To find the biaxial strain in the (0001) plane at which the band gap of B (R-3m) is 2.120 eV, within 0.030 eV, I ran a series of calculations with r2SCAN0 in VASP 6.6.1. Before these calculations, the structures were relaxed with PBEsol. I should add that I can only run the calculations at -3, -2, -1 and 0 % and at nothing in between.

I started at 0 % and got 2.684 eV. Since the starting run sat at the extreme end of the range and its result was already too high, the search could only move the other way. I tried -2 % next and got 2.290 eV. Drawing a straight line through the last two results puts the target at roughly -2.9 %. The closest setting I could use was -3 %, and there the result was 2.100 eV. Since this lies within the tolerance, the search was complete after three runs.